We want to find the share of In replaced by Al at which GaIn3Te2Se2 (C2) has a density of 4.71 g/cm³, give or take 0.06 g/cm³. To get there, we run AM05 in SIESTA. The runs are limited to 0, 33.3, 66.7 and 100 %, with nothing in between.

First try: 66.7 %, which gives 5.04 g/cm³.

That's too high, and from one run we can't tell which way to go, so we try 33.3 %. It gives 5.42 g/cm³.

If you draw a straight line through the last two points, it reaches the target near 96 %. So we go to 100 %, the closest available, and get 4.68 g/cm³.

That lands inside the tolerance around the target of 4.71 g/cm³, so we stop.